The question is which of 13 crystals of the WC type has a minimum optical phonon frequency of 97 cm⁻¹, within 10 cm⁻¹. I calculated the minimum optical phonon frequency for one candidate at a time, with r2SCAN in GPAW 26.7.0.

From earlier calculations we have the mean nearest-neighbour distance for each candidate:

| candidate | mean nearest-neighbour distance (Å) |
|---|---|
| HfTe | 2.89 |
| MoP | 2.46 |
| MnFe | 2.41 |
| WGe | 2.57 |
| HfSe | 2.72 |
| MnCo | 2.42 |
| WP | 2.46 |
| LiPd | 2.62 |
| RuMo | 2.73 |
| MoC | 2.19 |
| NbP | 2.54 |
| HfS | 2.61 |
| ZrHf | 3.16 |

Among crystals of the WC type, a larger mean nearest-neighbour distance mostly goes with a lower minimum optical phonon frequency. That is what earlier results show. It guided my choice here.

HfSe came first. Its minimum optical phonon frequency is 210 cm⁻¹. The result is above the target. I moved to a crystal with a larger mean nearest-neighbour distance, HfTe with 2.89 Å. It comes out at 176 cm⁻¹. That is too high. So the next candidate has a larger mean nearest-neighbour distance: ZrHf, at 3.16 Å. It gives 93 cm⁻¹. This is the one. The search among the crystals stops here.